The target was a volume per atom of 12.107 Å³, within 0.100 Å³. The candidates were 9 crystals that contain oxygen. I calculated one at a time, with CHGNet 0.3.0 in the chgnet package.

The mean atomic mass is already known for every candidate. Here it is:

```
candidate	mean atomic mass (u)
ZnCdO2 (P4/mmm)	52
HfTiO4 (P-42_1m)	48
LiTiWO5 (Amm2)	40
Fe3O4 (Fd-3m)	33
Hf3TiO8 (P-4m2)	59
La2CuO4 (I4/mmm)	58
Zr3HfO8 (R-3m)	48
Bi2TeO2 (I4/mmm)	116
MnGeO3 (R-3)	35
```

I chose by mean atomic mass. In earlier results for crystals that contain oxygen, crystals with a higher mean atomic mass mostly have a larger volume per atom. I started with MnGeO3, which gave 10.948 Å³. The value was too low, so the next candidate needed a higher mean atomic mass. HfTiO4 has 48 u. Its result was 11.668 Å³. A straight line through the two latest results hits the target at a mean atomic mass of about 56 u. The best match left is La2CuO4, at 58 u, and it gave 14.566 Å³. The result was above the target. So I went to a lower mean atomic mass and chose ZnCdO2 (52 u). That gave 12.061 Å³. This one fits, so I stopped here.